Goal: the biaxial strain in the (110) plane at which YN (rock salt) has a strain normal to the plane of -0.60 %, within 0.08 %. Calculations with LDA in SIESTA. Only -1.6, -0.8, +0.8 and +1.6 % are available as settings.

Beginning at -0.8 %: 0.44 %. The value is too high. Since a crystal that is stretched in a plane usually gets thinner across it, the next setting is +0.8 %, which gives -0.37 %. A straight line through the last two runs reaches the target near +1.25 %. The nearest available setting is +1.6 %, which gives -0.76 %. +0.8 % and +1.6 % are neighbouring settings, and the target of -0.60 % falls between their results, yet neither result is within tolerance. The search ends without a match. The closest result is -0.76 %, for +1.6 %. Linear interpolation puts the target at about +1.27 %.